Aim of this experiment: find the pressure that brings the lattice parameter c of ZnAg2SnS4 (I-4) to 10.240 Å (tolerance 0.030 Å). Method: r2SCAN, as implemented in the unnamed code. In this protocol, the allowed settings are fixed to 0, 2, 4 and 8 GPa. Intermediate settings cannot be run.

The first run, at 0 GPa, gives 10.862 Å.

Known from physics: pressure usually shortens the lattice parameters. With the current value too high, the search moves to 4 GPa and obtains 10.575 Å.

The last two runs, joined by a straight line, point to roughly 8.7 GPa. At 8 GPa, the nearest setting available, the result is 10.239 Å.

With 10.239 Å at 8 GPa, the target of 10.240 Å is reached. In total, three runs were needed.

Below, the runs described in this section are listed in the order in which they were done.

<table>
<tr><th>pressure (GPa)</th><th>c (Å)</th></tr>
<tr><td>0</td><td>10.862</td></tr>
<tr><td>4</td><td>10.575</td></tr>
<tr><td>8</td><td>10.239</td></tr>
</table>